We ask at which biaxial strain in the (001) plane the density of TaCo6Mo (P4/mmm) reaches 10.606 g/cm³, within 0.004 g/cm³, and answer this with EAM calculations in LAMMPS 22 Jul 2025. Runs are available at 0, +1.5, +3 and +4.5 % and at no other settings.

The first run, at 0 %, gives 10.644 g/cm³. The value so far is too high. Since stretching a crystal usually lowers its density, the next run moved to +3 %, which gave 10.598 g/cm³. The target lies between the results at 0 % and +3 %, so we ran next at +1.5 %, between the two. It gives 10.617 g/cm³. None of the settings gives a result within the tolerance. The target, 10.606 g/cm³, falls between the results for +1.5 % and +3 %, which sit next to each other in the list. Of these, +3 % comes closer, with 10.598 g/cm³, while a straight-line estimate between the two gives about +2.4 %.